At which biaxial strain in the (0001) plane does Si2GeC2 (R3m) have a mean nearest-neighbour distance of 1.9657 Å, within 0.0008 Å? To be answered by PBEsol calculations in VASP. Runs are available only at -0.8, 0, +0.8 and +1.6 %.

First run at 0 % gives 1.9604 Å. Because stretching a crystal usually moves its atoms apart, a value that is too low calls for a step toward +1.6 %. Run at +1.6 %: 1.9679 Å.

From a linear fit to the last two runs, target near +1.13 %. Closest setting +0.8 % gives 1.9641 Å. Between +0.8 % and +1.6 %, which are neighbours among the available settings, the result passes 1.9657 Å, but neither run is within tolerance. Best available: +0.8 %, 1.9641 Å. Estimated crossing by linear interpolation: about +1.14 %.